### Determination of the pressure that sets the mean nearest-neighbour distance of Si4GeC5 (Cm)

Question: at which pressure does the mean nearest-neighbour distance of Si4GeC5 (Cm) reach 1.887 Å, within 0.002 Å? Calculations with PET-OMat-S in UPET are used to answer it. Runs are possible only at the following settings: 0, 4, 8 and 12 GPa.

At 0 GPa, the first calculation yields 1.899 Å. The current value is too high. Since pressure usually brings the atoms closer together, the next run moves to 8 GPa, which gives 1.877 Å. The last two runs define a straight line that meets the target at about 4.4 GPa. At 4 GPa, the nearest setting available, the result is 1.887 Å. This is within the tolerance of the target, and the search stops after three runs.

For reference, the runs described above are listed below in order of execution.

```
pressure (GPa)  mean nearest-neighbour distance (Å)
0                                             1.899
8                                             1.877
4                                             1.887
```